**Matching a desired elastic constant C11 within a set of crystals that contain germanium**

Among 12 crystals that contain germanium, I looked for one with an elastic constant C11 of 132.73 GPa within 2.00 GPa, calculating the elastic constant C11 with PBE+D3(BJ) in the unnamed plane-wave code for one candidate at a time. From earlier calculations, I compiled the mean nearest-neighbour distance of all candidates, as listed below.

```
candidate,structure,mean nearest-neighbour distance (Å)
ScInGeS,P3m1,2.5906
GeSn2Se6,P-31m,2.6246
Ge3SeS5,P3m1,2.4360
GeSnSe4,P-3m1,2.6570
GeSeS,P-3m1,2.4946
GeSe2,CdI2 type,2.5728
Ge3As4,P-43m,2.4782
Ge3Se2S4,P-3m1,2.4681
TiGePTe2,R3m,2.6500
Ge2Se3S,P3m1,2.5261
Ge2SeS3,P3m1,2.4468
SiGeS4,P-4m2,2.2020
```

Within crystals that contain germanium, earlier calculations show that the elastic constant C11 mostly moves against the mean nearest-neighbour distance, such that a larger mean nearest-neighbour distance means a lower elastic constant C11. The search followed this trend.

The first candidate was Ge3As4, for which I obtained an elastic constant C11 of 87.06 GPa. The result lies below the target, which calls for a smaller mean nearest-neighbour distance. I took SiGeS4, at 2.2020 Å, and its calculation gave 160.24 GPa. This is too high, so I turned to a crystal with a larger mean nearest-neighbour distance: Ge3SeS5, whose mean nearest-neighbour distance is 2.4360 Å. It gave 136.48 GPa. Drawing a straight line through the two most recent points, I expect the target at a mean nearest-neighbour distance of roughly 2.4729 Å. I therefore calculated Ge3Se2S4, whose mean nearest-neighbour distance of 2.4681 Å is the closest left, and obtained 134.60 GPa. This agrees with 132.73 GPa within the tolerance, so no further candidates needed to be examined.